Which of 14 crystals that contain aluminium has a band gap of 3.685 eV, to within 0.100 eV? Calculations with PBE in GPAW 26.7.0, one candidate at a time, answer this. Structures were not relaxed in these runs but taken from a prior relaxation with PBEsol. Below, each candidate is listed with its known mean atomic mass.

| candidate | mean atomic mass (u) |
|---|---|
| AlInSb4N6 (P3m1) | 59.41 |
| Al2InN3 (P-3m1) | 35.13 |
| Al3Sb (I4/mmm) | 50.68 |
| ScAl3N4 (Cm) | 22.74 |
| ScAlN2 (Pmmn) | 24.99 |
| AlGaAsP (I2_12_12_1) | 50.65 |
| AlGaIn2N4 (Cm) | 47.80 |
| Al3Rh (P-6m2) | 45.96 |
| Al3SbAs2 (Imm2) | 58.76 |
| AlNi3 (Cu3Au type) | 50.77 |
| AlGa5N6 (P3m1) | 38.30 |
| AlGaAsP (Fmm2) | 50.65 |
| Al2In2AsP3 (Pm) | 56.43 |
| Al4Ni2W3 (C222) | 86.31 |

The choice is guided by earlier results for crystals that contain aluminium, in which candidates with a higher mean atomic mass mostly have a smaller band gap.

1. For AlNi3, the first candidate, the calculated band gap is 0.000 eV.
2. Too low, then, so we look for a lower mean atomic mass and pick ScAl3N4 (22.74 u). The result is 3.680 eV.

This crystal is the one sought, which ends the search after two runs.